Al2InAs2P (I-4m2): vary pressure until the lattice parameter a is 4.0770 Å (tolerance 0.0020 Å). Calculated with PW91 using Quantum ESPRESSO 7.5. Runs are available only at 0, 0.5, 1 and 2 GPa.

At 0 GPa: 4.0951 Å.

Value so far is too high. Since pressure usually shortens the lattice parameters, the next setting is 0.5 GPa, which gives 4.0852 Å.

From a linear fit to the last two runs, target near 0.91 GPa. Closest setting 1 GPa gives 4.0756 Å.

This is within the tolerance around the target of 4.0770 Å, so the search ends here after three runs.